Sifting through films with (11-20) faces for a given electron affinity

The search here runs through 13 films with (11-20) faces, looking for an electron affinity of 2.3 eV within 0.1 eV. Each candidate is calculated in turn with PBEsol, using Quantum ESPRESSO 7.5. Earlier calculations already give the band gap of each candidate, as the table shows.

\begin{tabular}{lrrr}
\hline
candidate & crystal structure & film & band gap (eV) \\
\hline
AlGa2As2P(11-20) & P3m1 & 5.9 Å & 0.24 \\
CdHgSeS(11-20) & R3m & 6.4 Å & 1.08 \\
AlGaIn3P5(11-20) & R3m & 6.1 Å & 0.55 \\
MgSiN2(11-20) & R-3m & 8.5 Å & 2.40 \\
Sc3AlN4(11-20) & R-3m & 6.2 Å & 1.03 \\
AlBBiAs(11-20) & R3m & 7.9 Å & 0.42 \\
Ga4InSb5(11-20) & R3m & 8.8 Å & 0.54 \\
SiC(11-20) & wurtzite & 10.8 Å, H-capped & 2.64 \\
Hf2AgN3(11-20) & R-3m & 6.5 Å & 1.69 \\
Ga5As4P(11-20) & R3m & 6.0 Å & 0.18 \\
Al2GaInSb4(11-20) & R3m & 11.0 Å & 0.49 \\
GaBN2(11-20) & P3m1 & 7.2 Å & 2.10 \\
BaPbS2(11-20) & R-3m & 4.3 Å & 2.53 \\
\hline
\end{tabular}

Among films with (11-20) faces, a larger band gap has mostly gone together with a smaller electron affinity in earlier results, and that pattern guides the search.

The search starts with BaPbS2(11-20), which gives 1.7 eV. To bring the value up, a crystal with a smaller band gap is chosen: GaBN2(11-20), at 2.10 eV. It gives 3.2 eV. A straight line through the last two results puts the target at a band gap of about 2.36 eV. Of the candidates left, MgSiN2(11-20) comes nearest (2.40 eV), and it gives 2.3 eV. This crystal fits, and the search ends here.